### Ni2AsI (R3m): density as controlled by pressure

The question addressed here is what pressure gives Ni2AsI (R3m) a density of 6.84 g/cm³, to within 0.01 g/cm³. Each step is a calculation with r2SCAN+rVV10, carried out in VASP 6.6.1. The available settings are limited to 0, 0.5, 1 and 1.5 GPa.

Run 1 is at 0 GPa and gives 6.61 g/cm³. The current value is too low, and pressure raises the density. The search therefore continued with 0.5 GPa, which produced 6.69 g/cm³. Drawing a straight line through the last two results puts the target near 1.44 GPa. At 1.5 GPa, the nearest setting available, the value is 6.84 g/cm³. The value is accepted, being within the tolerance, and the search ends.